## Picking out one of the crystals of space group P3m1 that contain sulfur by its band gap

We are looking for a crystal among 11 crystals of space group P3m1 that contain sulfur whose band gap is 3.14 eV to within 0.10 eV. The band gap is calculated for one candidate after another, using HSE06@PBE in GPAW. The structures themselves come from an earlier relaxation with PBE, not from the method used for the properties. To guide the search, we can use the mean atomic mass of each candidate, which is already known and given in the table.

| candidate | mean atomic mass (u) |
|---|---|
| Cd3HgS4 | 83.3 |
| Cd3Se2S | 87.9 |
| MgZn7S8 | 46.2 |
| MgZn2HgS4 | 60.5 |
| Cd6SeS5 | 76.1 |
| MgS | 28.2 |
| LaLuS3 | 82.0 |
| Zn2CdS3 | 56.6 |
| ZnBeS2 | 34.6 |
| ZnS | 48.7 |
| ZnCd2S3 | 64.4 |

Our choice was guided by earlier results for crystals of space group P3m1 that contain sulfur, which show that those with a higher mean atomic mass mostly have a smaller band gap.

The calculation for MgS, the first candidate, gives 4.36 eV.

That is too high. The next candidate should have a higher mean atomic mass, so we choose ZnS, with 48.7 u, and obtain 3.16 eV.

This crystal is therefore the one we set out to find, with 3.14 eV as the target, and no further candidates needed checking.